The aim is to find, among 10 point defects in crystals that contain selenium, one with a substitution energy of 0.76 eV (tolerance 0.07 eV). Candidates are calculated one by one using SevenNet-0+D3(BJ) in SevenNet 0.13.0.

The table below lists the distance to the site's neighbours of each candidate, taken from earlier calculations.

```
candidate,crystal structure,defect,mean distance to neighbours (Å)
Sb4Te3Se3,P-1,"P-doped, cell of 30 atoms",2.666
Ga3Se2S,P3m1,"P-doped, cell of 36 atoms",2.366
Sb4SeS5,Cm,"Sn-doped, cell of 30 atoms",2.850
Hf4TeSe6S,Pm,"P-doped, cell of 24 atoms",2.564
WSeS,P3m1,"As-doped, cell of 36 atoms",2.540
Al2SeS,–,"I-doped, sheet, cell of 36 atoms",2.734
ZrHf3Te3Se5,Pm,"Cl-doped, cell of 24 atoms",2.676
Ga2TeSe,P-6m2,"P-doped, cell of 32 atoms",2.353
Sb4Te5Se,R3m,"S-doped, cell of 40 atoms",2.732
Ga4TeSeS2,P3m1,"Sb-doped, cell of 32 atoms",2.616
```

Earlier results for point defects in crystals that contain selenium show that those with a larger distance to the site's neighbours mostly have a lower substitution energy, and this guided the choice of candidates.

Starting with P-doped Ga3Se2S, the calculated substitution energy is 1.27 eV.

With the result too high, the next choice is As-doped WSeS, which has a larger distance to the site's neighbours (2.540 Å). The calculation gives 0.88 eV.

On a linear estimate the target corresponds to a distance to the site's neighbours of about 2.594 Å. Among those left, Sb-doped Ga4TeSeS2 lies closest with 2.616 Å. Its result is 0.76 eV.

At 0.76 eV, Sb-doped Ga4TeSeS2 is close enough to 0.76 eV, which concludes the search after three runs.